A target minimum optical phonon frequency among crystals of two elements

Which of 12 crystals of two elements has a minimum optical phonon frequency of 54 cm⁻¹, within 5 cm⁻¹? Calculations with r2SCAN in the unnamed plane-wave code, one candidate at a time, can find out. As a starting point, here is the bulk modulus of each candidate from earlier calculations.

```
candidate,structure,bulk modulus (GPa)
TiMo2,CdI2 type,207.93
ZnO,P6_3mc,150.06
Ge5Sn7,P3m1,50.80
Ta2Nb3,R-3m,186.62
HfSe2,P2_1/c,64.31
Ti3W5,R32,228.79
Si5Ge3,P-43m,87.63
SiGe,P-6m2,84.39
La2O3,P-3m1,122.11
V2B,CdI2 type,194.39
Ga2Au,antifluorite,86.12
YB6,Pm-3m,179.35
```

Previous results offer a hint for crystals of two elements: where the bulk modulus is higher, the minimum optical phonon frequency is mostly higher too.

First up is YB6, with a result of 118 cm⁻¹. Above the target, then. Next in line is La2O3, chosen for its lower bulk modulus of 122.11 GPa, and it gives 102 cm⁻¹. Since the value is above the target, HfSe2 follows, its bulk modulus of 64.31 GPa being lower. It returns 52 cm⁻¹. That matches the target of 54 cm⁻¹, so this crystal is the one sought.